# The minimum optical phonon frequency of AlAgO2 (P6_3/mmc) as a function of biaxial strain in the (11-20) plane

We seek the biaxial strain in the (11-20) plane that brings the minimum optical phonon frequency of AlAgO2 (P6_3/mmc) to 30.5 cm⁻¹. The tolerance is 1.0 cm⁻¹. Calculations use r2SCAN+D3(BJ) in the unnamed code. Calculations are available only at -1.5, -0.75, 0, +0.75 and +1.5 %.

Run one uses +0.75 % and gives 49.6 cm⁻¹. This is too high. One run does not show which way to go. A second run at −0.75 % gives 38.8 cm⁻¹.

Drawing a straight line through the last two results points to about −1.90 %. At the nearest setting, −1.5 %, the result is 30.5 cm⁻¹. This value is close enough to 30.5 cm⁻¹. The search is complete after three runs.